**Search among crystals of space group R-3m for a target volume per atom**

Among 13 crystals of space group R-3m, one with a volume per atom of 20.768 Å³ within 0.600 Å³ is sought. PBE+D3(BJ) calculations in VASP treat one candidate at a time.

Known values of mean atomic mass for all candidates:

```json
[
  {"candidate": "ZnBi2Se4", "mean atomic mass (u)": 114},
  {"candidate": "CaSi2", "mean atomic mass (u)": 32},
  {"candidate": "CdCl2", "mean atomic mass (u)": 61},
  {"candidate": "P", "mean atomic mass (u)": 31},
  {"candidate": "VSe2", "mean atomic mass (u)": 70},
  {"candidate": "Bi2Se3", "mean atomic mass (u)": 131},
  {"candidate": "Bi3Se4", "mean atomic mass (u)": 135},
  {"candidate": "HgBr2", "mean atomic mass (u)": 120},
  {"candidate": "Mo2N", "mean atomic mass (u)": 69},
  {"candidate": "LiZr4N4Cl4", "mean atomic mass (u)": 44},
  {"candidate": "Au4C3", "mean atomic mass (u)": 118},
  {"candidate": "Ga2Se3", "mean atomic mass (u)": 75},
  {"candidate": "SrGaAg2", "mean atomic mass (u)": 93}
]
```

Earlier results for crystals of space group R-3m show that those with a higher mean atomic mass mostly have a larger volume per atom. This trend guides the choice of candidates, and it applies only to crystals of space group R-3m.

A first calculation for VSe2 yields 19.213 Å³. The next candidate, SrGaAg2, has a higher mean atomic mass of 93 u and gives 23.645 Å³. A linear estimate through the last two points gives a mean atomic mass of about 78 u, so Ga2Se3, at 75 u, is next. It yields 21.166 Å³. With this result the crystal meets the target of 20.768 Å³, after three runs in all.